**Candidates among films that contain nickel for a wanted maximum atomic spin moment**

The question was which of these 11 films that contain nickel has a maximum atomic spin moment of 2.906 μB, give or take 0.100 μB. I ran the candidates one by one with PBE in SIESTA. Earlier calculations give the density of states near the Fermi level for each candidate:

| candidate | crystal structure | film | DOS within 0.2 eV of the Fermi level (states/eV per atom) |
|---|---|---|---|
| CoNi2CuIr(001) | – | 12 Å, Ir at the surface | 1.31 |
| MnNi3(111) | Cu3Au type | 8.2 Å | 1.00 |
| Co2Ni3Cu2(11-20) | R3m | 6.2 Å | 1.17 |
| NiAu(110) | P4/mmm | 10.4 Å | 1.44 |
| MnFe2Ni(110) | Pmmm | 4.1 Å | 1.15 |
| FeNiPtMo(110) | P4mm | 7.6 Å | 0.92 |
| Ni3Pd(100) | Pmmn | 6.3 Å | 2.07 |
| MnNi2Ge2(001) | Cmcm | 5.0 Å | 1.04 |
| FeCo2Ni2(110) | I4/mmm | 3.5 Å | 1.55 |
| MnGaNi2(100) | I4/mmm | 7.6 Å | 0.70 |
| FeNi(100) | P4/nmm | 7.5 Å | 1.10 |

Among films that contain nickel, a higher density of states near the Fermi level mostly goes with a smaller maximum atomic spin moment. That guides the choice here.

The first candidate was MnNi3(111). Its maximum atomic spin moment came out at 3.677 μB. Too high. Next was Co2Ni3Cu2(11-20), with a higher density of states near the Fermi level of 1.17 states/eV per atom. The result was 1.936 μB. A straight line through the last two results puts the target at a density of states near the Fermi level of about 1.08 states/eV per atom. Of those left, FeNi(100) comes nearest, at 1.10 states/eV per atom. It gave 2.970 μB. This one fits, so I stopped here.